Here, PBE calculations in VASP 6.6.1 locate the biaxial strain in the (110) plane that gives Sc4Al2GaN7 (I4mm) a mean nearest-neighbour distance of 2.088 Å to within 0.002 Å. Only the settings 0, +0.75, +1.5 and +2.25 % are available for this search.

At 0 %, the first calculation gives 2.075 Å. The value so far is too low. Since stretching a crystal usually moves its atoms apart, the search moves to +0.75 %, which gives 2.088 Å. This meets the target of 2.088 Å within the tolerance, so no further run follows.